Calculations with PBE in Quantum ESPRESSO are used to find the pressure at which the lattice parameter c of Nb2SiC (R-3m) comes to 19.1766 Å, within 0.0300 Å. For this question the available settings are 0, 5, 10 and 15 GPa. No other values can be computed.

The first run, at 0 GPa, gives 19.5424 Å.

It is known that pressure usually shortens the lattice parameters. As the value obtained so far is too high, the search moves to 10 GPa, and the result there is 19.1951 Å. Since this falls within the tolerance, the search is complete after two runs.